Ba3ZnN2O (P4/mmm): the thickness of a film with (110) faces at which a target minimum direct gap is reached

The minimum direct gap of Ba3ZnN2O (P4/mmm) is to be brought to 0.71 eV, within 0.02 eV, by choice of the thickness of a film with (110) faces. Runs at several settings are calculated with PBEsol in the unnamed code. Only the settings 5.7, 8.6, 11.5 and 14.4 Å can be used for the runs.

The search is started at 11.5 Å, where 0.36 eV results. Too low a value is found, but one run does not show the direction. A second run at 8.6 Å gives 0.44 eV.

Since the last step was in the right direction but too small, 5.7 Å is calculated next, yielding 0.71 eV. The result lies close enough to the target, and no further runs are needed. In total, three runs were made.